Among 12 crystals of space group Pmc2_1 that contain germanium, a crystal with a Debye temperature of 397 K, within 6 K, is sought. Each Debye temperature comes from a PET-OMat-S calculation in UPET, done one candidate after another. Earlier calculations give the volume per atom for each candidate, as listed below.

| candidate | volume per atom (Å³) |
|---|---|
| Pd2SiGe | 15.87 |
| Ni2SiGe | 12.89 |
| VWGe4 | 15.83 |
| TiPtGe2 | 17.08 |
| ZrCoGe2 | 16.45 |
| PdPtGe2 | 16.75 |
| VMoGe4 | 15.80 |
| Hf2SiGe | 17.81 |
| NiPdSiGe | 14.37 |
| CoPdGe2 | 14.82 |
| GaIr2Ge | 15.50 |
| TaVGe4 | 16.41 |

Earlier results for crystals of space group Pmc2_1 that contain germanium show that those with a larger volume per atom mostly have a lower Debye temperature, and this guides the choice.

The first candidate is Pd2SiGe, with a Debye temperature of 313 K. NiPdSiGe follows, as its volume per atom of 14.37 Å³ is smaller and the last result was too low. The result is 365 K. From a linear estimate through the last two results, the target lies near a volume per atom of 13.45 Å³. The closest remaining candidate is Ni2SiGe, at 12.89 Å³, giving 402 K. Here the result falls within the tolerance, identifying this crystal as the one looked for.